At which biaxial strain in the (0001) plane does the mean nearest-neighbour distance of ZnCr4SiC2 (P-6m2) come to 2.104 Å, within 0.001 Å? Calculations with PBEsol, run in GPAW, are used to answer this. No settings other than -1.6, -0.8, 0, +0.8 and +1.6 % are available for runs.

At +0.8 %, the first result is 2.099 Å. The value so far is too low. Since stretching a crystal usually moves its atoms apart, +1.6 % was run next. It gave 2.104 Å. The target is reached within the tolerance, and the search is stopped.